This report tracks a search among 15 films that contain mercury for an ionisation energy of 5.696 eV within 0.030 eV, using PBEsol in GPAW, one candidate per run.

Earlier calculations have already provided the mean nearest-neighbour distance of every candidate:

```
candidate	crystal structure	film	mean nearest-neighbour distance (Å)
CdHgS2(11-20)	R3m	6.2 Å	2.4747
HgSe(110)	–	9 Å, Se at the surface	2.5969
Cd2HgTe2S(010)	Imm2	6.7 Å	2.6382
Cd5HgTe3Se3(010)	Cm	20.0 Å	2.6566
CdHgSeS(11-20)	–	8 Å, Se at the surface	2.5257
HgGeSe2(100)	Pmn2_1	3.9 Å	2.4839
MnHgTe2(11-20)	R3m	4.5 Å	2.6635
CaHgF4(010)	Cmmm	11.1 Å	2.2230
HgZnTe2(11-20)	R3m	8.9 Å	2.6402
Hg2SeS(11-20)	P3m1	8.5 Å	2.5246
Zn2CdHgS4(010)	Cm	9.9 Å	2.3403
MgHgSe2(11-20)	R3m	10.7 Å	2.5623
Zn5HgTe6(010)	Cm	6.5 Å	2.6038
HgS(10-10)	P3_221	11.9 Å	2.3600
Hg2TeSe(11-20)	R3m	9.0 Å	2.6524
```

Earlier results show that for films that contain mercury the mean nearest-neighbour distance and the ionisation energy mostly move in opposite directions: a larger mean nearest-neighbour distance, a lower ionisation energy. The choice follows this rule.

We start with CdHgSeS(11-20). Its ionisation energy comes out as 5.740 eV. Above target. The next candidate, MgHgSe2(11-20), has a larger mean nearest-neighbour distance of 2.5623 Å and gives 5.715 eV. With the target, 5.696 eV, met, this is the crystal sought. The search ends after two runs.